At which isotropic strain does the shortest interatomic distance of KZnF3 (cubic perovskite) reach 1.965 Å, within 0.003 Å? Calculations with PBEsol in the unnamed plane-wave code answer this. Runs are possible at -3, -2.4, -0.6 and 0 %, and not at any setting in between.

Starting at -2.4 %, the calculation gives 1.978 Å.

Here the value is too high, and stretching the lattice lengthens the bonds. This points to -3 % as the next setting, which yields 1.965 Å.

The result lies within the tolerance, and the search stops here.